At which strain along [110] under uniaxial stress does the density of ZnTe (zinc blende) reach 5.552 g/cm³, within 0.006 g/cm³? This was determined with PBE calculations in VASP 6.6.1. Only the settings -4.5, -3, -1.5 and 0 % were accessible in the calculations.

The search begins at -1.5 %, where the result is 5.468 g/cm³. Because stretching a crystal usually lowers its density, a result that is too low points to -3 % as the next setting. That run gives 5.509 g/cm³.

Next, -4.5 % is chosen as the available setting nearest to -4.6 %, where a straight line through the last two results meets the target. It gives 5.552 g/cm³. This lies within the tolerance, so the search ends here.